This section reports on a search for the biaxial strain in the (001) plane at which ZrHfGe2O8 (I-4m2) attains a volume per atom of 11.38 Å³, with a tolerance of 0.03 Å³. All runs use PBEsol in VASP 6.6.1. The runs are restricted to -4.5, -3, -1.5 and 0 %, and no other settings are available.

The initial run was made at 0 % and produced 11.62 Å³. It is established that stretching a crystal usually gives it more volume. Given that the value so far is too high, the next setting to examine is -1.5 %, and its result is 11.39 Å³. This value agrees with the target of 11.38 Å³ within the tolerance, and the search ends here.